### Which of the crystals that contain tungsten has the wanted formation energy

The task is to find, among 14 crystals that contain tungsten, a crystal with a formation energy of -1.295 eV/atom, within 0.090 eV/atom. We calculate the formation energy for one candidate after another, with PBEsol in VASP. For reference, we list the mean nearest-neighbour distance of each candidate. These values come from earlier calculations.

\begin{tabular}{lr}
\hline
candidate & mean nearest-neighbour distance (Å) \\
\hline
TaNbAl12W2 (Pmmm) & 2.693 \\
WSnS4 (P-4m2) & 2.462 \\
Fe2NiW2 (Cmmm) & 2.528 \\
Hf3Ti2WN6 (Pm) & 2.135 \\
ZrWMoN3 (Cmc2\_1) & 2.170 \\
TaW3C2 (P6\_3/mmc) & 2.255 \\
NbV2WO8 (Imm2) & 1.950 \\
NbWMoO9 (P4mm) & 1.859 \\
TaW3 (Fm-3m) & 2.755 \\
Ir2WMoO10 (Cm) & 1.886 \\
ZrHfNb2W2 (Pmma) & 2.835 \\
Ti2WN3 (P-3m1) & 2.106 \\
Ta2W2Si3Ge (Pmm2) & 2.564 \\
NbVWMoO10 (Pmm2) & 1.772 \\
\hline
\end{tabular}

The choice is guided by what earlier results show for crystals that contain tungsten. Within this group, a larger mean nearest-neighbour distance mostly comes with a higher formation energy. We begin with ZrWMoN3, which gives -0.887 eV/atom. The result is above the target. We therefore choose a candidate with a smaller mean nearest-neighbour distance, namely NbV2WO8 at 1.950 Å, and obtain -2.423 eV/atom. The last two results give a linear estimate. The target should lie at a mean nearest-neighbour distance of about 2.112 Å. Among those left, Ti2WN3 is closest at 2.106 Å. It yields -1.345 eV/atom. That matches the target of -1.295 eV/atom, so this is the crystal we wanted, and the search is complete after three runs.